Calculations with revPBE in SIESTA 5.4.2, made for one candidate at a time, are used to identify which of 10 films with (100) faces that contain oxygen has an electron affinity of 4.6 eV, within 0.1 eV. The calculations start from structures previously relaxed with PBE. Known from earlier calculations, the band gap of the candidates is as follows.

```
candidate,crystal structure,film,band gap (eV)
ZrO2(100),Pca2_1,10.6 Å,3.754
ZrHfO4(100),I-4m2,8.0 Å,3.898
HfO2(100),P4_2/nmc,3.6 Å,3.983
SiGeO4(100),Cmmm,6.1 Å,3.017
SiGeN2O(100),P2_1,9.7 Å,2.852
ZnSiO3(100),C2/m,10.0 Å,1.699
TaVO5(100),Pmn2_1,3.8 Å,2.188
NbAlO4(100),C2/m,5.8 Å,3.486
SrZrTiPbO6(100),I-4,11.4 Å,2.568
AlGaO3(100),C2/m,20.9 Å,2.739
```

Guided by earlier results for films with (100) faces that contain oxygen, in which a larger band gap mostly came with a smaller electron affinity, the search picks its candidates accordingly. The search starts with SiGeN2O(100), whose electron affinity is found to be 3.7 eV. A smaller band gap is needed after this low result, and ZnSiO3(100), at 1.699 eV, is calculated next, giving 4.5 eV. Since its value falls within the tolerance, this crystal is the one sought.